# Crystals that contain lithium: locating a target band gap

Calculations with r2SCAN in VASP, done one candidate at a time, are used to find which of 11 crystals that contain lithium has a band gap of 5.5 eV within 0.2 eV. Below, the formation energy of each candidate is given as found in earlier calculations.

```
candidate,formation energy (eV/atom)
LiInO2 (I4_1/amd),-1.99
Li7Mn4CoO12 (C2),-2.18
Li3AlGa2O6 (P-31m),-2.41
CsLiWO4 (I-4),-2.43
LiScSe2 (I4_1/amd),-1.81
LiTaO3 (Cmcm),-2.77
LiMoO2 (R-3m),-2.05
NaLiTaNbSe6 (Amm2),-0.85
Li2SiTe3 (Imm2),-0.63
LiLaCu2P2 (P-3m1),-0.93
LiWSbO6 (Imma),-1.99
```

Among crystals that contain lithium, a higher formation energy has mostly gone with a smaller band gap in earlier results, and the search uses this to choose.

1. Starting with Li2SiTe3 gives 0.4 eV.
2. The value is below the target. A candidate with a lower formation energy, Li3AlGa2O6 at -2.41 eV/atom, gives 5.4 eV.

The search ends here, since this crystal meets the target of 5.5 eV.